Selecting, from crystals that contain aluminium, a crystal of given Debye temperature

The aim is to identify which of 15 crystals that contain aluminium has a Debye temperature of 560 K, to within 20 K. The Debye temperature is calculated with PET-OMat-S in UPET 0.3.1, one candidate at a time. Values of the mean nearest-neighbour distance, obtained in earlier calculations, are available for all candidates and are given below.

| candidate | mean nearest-neighbour distance (Å) |
|---|---|
| Al2NiRh (P4/mmm) | 2.5355 |
| TiNb3Al2Cu6 (P-3m1) | 2.6296 |
| Al2In4Sb3P3 (P3m1) | 2.6009 |
| Y3Sc2Al2N7 (R3m) | 2.2635 |
| AlInSbN (R3m) | 2.1722 |
| Y2Al3InN6 (C2/m) | 2.1578 |
| Y4AlGaSb6 (Pm) | 2.8706 |
| Sc2AlInN4 (Fmmm) | 2.1938 |
| Al2NiCu (P2/m) | 2.5525 |
| Al5Ga3As5N3 (Cm) | 2.1655 |
| Sc3AlIn2N6 (C2/m) | 2.1898 |
| VAlC2 (R-3m) | 2.0932 |
| AlNi4 (I4/m) | 2.4706 |
| ScAlGa6N8 (C2/m) | 2.0840 |
| Al3GaB2P6 (P31m) | 2.1521 |

Among crystals that contain aluminium, a larger mean nearest-neighbour distance has generally been found to accompany a lower Debye temperature in earlier results. The selection of candidates is guided accordingly.

1. The search begins with Y4AlGaSb6, for which the calculation gives 151 K.
2. To raise the result, a candidate with a smaller mean nearest-neighbour distance is selected, namely AlNi4 (2.4706 Å). It yields 476 K.
3. Linear estimation from the two latest results indicates a mean nearest-neighbour distance of about 2.3672 Å. Of those remaining, Y3Sc2Al2N7 (2.2635 Å) is the nearest, and it gives 649 K.

Judging from the results and the rule that guided the search, the wanted crystal should have a mean nearest-neighbour distance between 2.2635 Å and 2.4706 Å. Since no untried candidate falls in this range, the search stops at this point. In all, three runs were made. The closest was AlNi4, at 476 K, compared with a target of 560 K.